A value of the strain along [0001] under uniaxial stress is looked for at which the lattice thermal conductivity at 300 K of GaN (wurtzite) lies within 0.8 W/(m K) of 239.3 W/(m K). The calculations are done in VASP 6.6.1 with PBEsol. Runs are restricted to a fixed set of settings, namely -3, -2, -1 and 0 %.

First, the calculation is run at −1 %, giving 228.6 W/(m K). So far the value is too low. One run is not enough to show which way to go, so the calculation is repeated at 0 %, giving 222.2 W/(m K). The next setting is found with a straight line through the last two runs, which meets the target at about −2.7 %. At −3 %, the nearest setting available, a value of 239.1 W/(m K) is obtained. The required accuracy has been reached, and the search is finished with three runs.

The runs are collected in the following table in the order in which they were carried out.

| strain (%) | lattice thermal conductivity at 300 K (W/(m K)) |
|---|---|
| −1 | 228.6 |
| 0 | 222.2 |
| −3 | 239.1 |